## Finding the share of Pt replaced by Ag that gives Pt (fcc) a chosen density

The aim is to find the share of Pt replaced by Ag giving Pt (fcc) a density of 12.47 g/cm³, accurate to 0.50 g/cm³. Each run is a PBE calculation in GPAW. Any answer must be taken from the settings that can actually be run, which are 0, 25, 50, 75 and 100 %.

The search begins with a run at 25 %, giving 18.02 g/cm³. This is above the target. With only one point, the direction is not yet clear, so we try 50 % next, which gives 15.21 g/cm³. From a straight line through the last two runs, the target should lie near 74 %. A run at 75 %, the nearest setting on offer, gives 12.62 g/cm³. That is close enough to the target of 12.47 g/cm³, and the search stops after three runs.